Candidates from a set of 8 crystals that contain magnesium are calculated one at a time with RPBE in VASP, until one shows a band gap of 0.92 eV within 0.09 eV. For each candidate, the formation energy is known from earlier calculations and appears in the table below.

```
candidate,structure,formation energy (eV/atom)
MgO2,rutile,-0.748
MgO2,R-3m,-1.491
Mg2CdHgSe4,Pmm2,-0.768
MgSiSbN,P3m1,-0.269
BaMg2Sb2,P-3m1,-0.769
MgO2,I4_1/amd,-0.722
SrMgTi2O6,Fm-3m,-2.633
MgO2,Pa-3,-1.549
```

The choice follows a trend from earlier results for crystals that contain magnesium: those with a higher formation energy mostly show a smaller band gap.

The search begins with MgSiSbN, which yields 0.21 eV. Being below the target, this points to a crystal with a lower formation energy, and MgO2 (I4_1/amd), at -0.722 eV/atom, yields 0.00 eV. With MgO2 (I4_1/amd), the result moves the wrong way, against the rule of thumb. This means formation energy does not account for everything, and we go on with the search. Being below the target, this points to a crystal with a lower formation energy, and MgO2 (R-3m), at -1.491 eV/atom, yields 2.27 eV. The straight line through the last two results meets the target at a formation energy of about -1.034 eV/atom, so BaMg2Sb2, with -0.769 eV/atom, comes next. It gives 0.94 eV. This crystal therefore matches the target of 0.92 eV, and the search stops after four runs.